For AlInAs2 (R3m), I want the biaxial strain in the (0001) plane that puts the volume per atom at 27.34 Å³, within 0.09 Å³. The runs use PBE in VASP. The available settings are -2.4, -1.2, 0, +1.2 and +2.4 %, and I have no runs between them.

My first run is at 0 % and yields 26.43 Å³. The last result was too low. Since stretching a crystal usually gives it more volume, the target lies toward +2.4 %, and that run gave 27.37 Å³. This is within the tolerance, so I stopped after two runs. Exactly 27.34 Å³ would correspond to about +2.32 %, interpolated between the runs.